## Locating a chosen maximum zone-centre phonon frequency without LO shift among crystals of space group R3m

This section searches 11 crystals of space group R3m for a crystal with a maximum zone-centre phonon frequency without LO shift of 270.68 cm⁻¹, to within 20.00 cm⁻¹. Each candidate in turn is calculated in MACE 0.3.16 with MACE-MPA-0.

As a starting point, the mean nearest-neighbour distance of each candidate is taken from earlier calculations and shown in the table.

| candidate | mean nearest-neighbour distance (Å) |
|---|---|
| Ge9Sn | 2.4895 |
| GaSbN2 | 2.0404 |
| Al4SbAs2N | 2.2866 |
| Zn3Cd2Se2S3 | 2.4504 |
| Fe3PO7 | 1.7671 |
| Si2GeSnO8 | 1.6495 |
| Al2Ga3As2N3 | 2.0838 |
| CaSnO2 | 2.2043 |
| In2Cd3O6 | 2.1948 |
| TiCoSi2Ge2 | 2.4013 |
| AgRuSO | 2.3179 |

Earlier results for crystals of space group R3m show that those with a larger mean nearest-neighbour distance mostly have a lower maximum zone-centre phonon frequency without LO shift. This trend guides the choice of candidates.

1. Calculated first, TiCoSi2Ge2 has a maximum zone-centre phonon frequency without LO shift of 384.83 cm⁻¹.
2. Being too high, the value points to a larger mean nearest-neighbour distance. Accordingly, Ge9Sn (2.4895 Å) is calculated next, giving 265.84 cm⁻¹.

With this result inside the tolerance, the search among the crystals stops here.